Finding the pressure at which GaCuAg5Sn (Pmm2) reaches a target lattice parameter c

At which pressure the lattice parameter c of GaCuAg5Sn (Pmm2) comes to 5.040 Å, within 0.006 Å, is settled here by calculations with PBE in VASP. Only the settings 0, 2.5, 5 and 7.5 GPa were available for the runs.

With 0 GPa as the first setting, the result is 5.087 Å.

It is known that pressure usually shortens the lattice parameters. With the present value too high, the next run therefore uses 2.5 GPa, which yields 5.040 Å. Here the tolerance is met, and the search stops after two runs in total.